Tuning the mean nearest-neighbour distance of CdHgTeS (R3m) by pressure

At which pressure does the mean nearest-neighbour distance of CdHgTeS (R3m) reach 2.5766 Å, within 0.0010 Å? I answer this question with calculations using Stillinger-Weber in LAMMPS. Calculations are available only at the following settings: 0, 0.5, 1 and 1.5 GPa.

I started the search at 0.5 GPa, where the value comes out as 2.5923 Å. The search has so far produced a value that is too high. As pressure usually brings the atoms closer together, the setting to try next is 1 GPa. Its result is 2.5844 Å.

Drawing a straight line through the two most recent points, I expect the target at about 1.49 GPa. The nearest setting I can use is 1.5 GPa, giving 2.5767 Å. The result falls within the tolerance, and three runs were enough to reach it.